I want to know at which pressure the mean nearest-neighbour distance of Ba2TiSnO6 (Fm-3m) comes to 2.176 Å, within 0.002 Å. To find out, I run PET-OMat-S calculations in UPET 0.3.1. For this question, I am limited to 0, 2, 4, 6 and 8 GPa.

My first run is at 0 GPa. The result is 2.194 Å. My result is too high at this point. Since pressure usually brings the atoms closer together, the next setting should be 2 GPa. It gives 2.185 Å. If I draw a straight line through the last two results, it meets the target near 4.0 GPa. I run the closest available setting, 4 GPa, and obtain 2.176 Å. This is within the tolerance, so the search ends here.